Using SIESTA 5.4.2 and LDA, we look for the biaxial strain in the (0001) plane at which the calculated maximum zone-centre phonon frequency without LO shift of SiC (wurtzite) equals 867.07 cm⁻¹, allowing a deviation of 1.00 cm⁻¹. The set of possible settings is fixed: runs can be made at -1.5, -0.75, 0, +0.75 and +1.5 %, but not at any other value.

Our first run is at 0 %, and it comes out at 851.43 cm⁻¹.
The result falls short of the target. To find out which way to move, we need a second run, at −0.75 %, and this one gives 858.57 cm⁻¹.
Fitting a straight line through the last two runs, we expect the target at about −1.64 %, so the next run is at −1.5 %, the nearest possible setting. It gives 866.45 cm⁻¹.
The result is within the accepted tolerance, so we can stop.

Taken together, the calculations above make up the following list of runs, given in chronological order.

| strain (%) | max. phonon at Γ, no LO shift (cm⁻¹) |
|---|---|
| 0 | 851.43 |
| −0.75 | 858.57 |
| −1.5 | 866.45 |